Which of 11 crystals that contain nitrogen has a density of 12.979 g/cm³, within 0.200 g/cm³, is determined with PBE in Quantum ESPRESSO, the density being calculated for one candidate at a time.

The table below gives the mean atomic mass, which is known beforehand for each candidate.

```
candidate          mean atomic mass (u)
Zr2CN (C2/m)                       52.1
ZrNbCN (P4/mmm)                    52.5
AlGa2P2N (Imm2)                    40.4
HfSi5N8 (I-4)                      30.8
SrMgTa2N4 (I-4m2)                  66.2
Ge2SiN4 (Imma)                     32.8
Ti2NbN3 (Immm)                     38.4
WN (zinc blende)                   98.9
ZnSnN2 (P3m1)                      53.0
Ti4MoCN4 (R3m)                     35.5
YScGaN3 (I4mm)                     40.9
```

It is known from earlier results for crystals that contain nitrogen that the density is mostly higher when the mean atomic mass is higher. The search is directed accordingly.

As the first candidate, Ge2SiN4 is calculated, and its density comes out as 5.658 g/cm³. As the value is too low, WN is calculated next, its mean atomic mass being higher at 98.9 u. The result is 12.972 g/cm³. This crystal matches the target of 12.979 g/cm³, and the search is stopped.